At which thickness of a film with (11-20) faces does the mean nearest-neighbour distance of HfMoN2 (P-6m2) reach 2.059 Å, within 0.003 Å? MACE-MPA-0 calculations in MACE answer this. The entries for this crystal cover 4.4, 5.9, 7.3 and 8.8 Å and no other settings.

The search begins at 7.3 Å with a result of 2.108 Å. Too high so far. A second run at 4.4 Å fixes the direction and gives 2.058 Å. The result lies within the tolerance, and the search stops here.